**Finding the biaxial strain in the (0001) plane at which CoMo (R-3m) reaches a target volume per atom**

The volume per atom of CoMo (R-3m) depends on the biaxial strain in the (0001) plane. Using PET-OMat-S in UPET, we search for the setting that brings it to 13.000 Å³, within 0.030 Å³. The setup permits calculations at -1.5, -0.75, 0, +0.75 and +1.5 %, and no other values can be chosen.

We begin at +1.5 % and obtain 13.524 Å³. Because the current value is too high and stretching a crystal usually gives it more volume, the setting is moved accordingly. The run at +0.75 % gives 13.405 Å³.

The last two runs suggest, by a linear estimate, a setting of about −1.80 %. The closest one available is −1.5 %, and it yields 13.014 Å³. With this value the target of 13.000 Å³ is met within the tolerance, and the search is finished.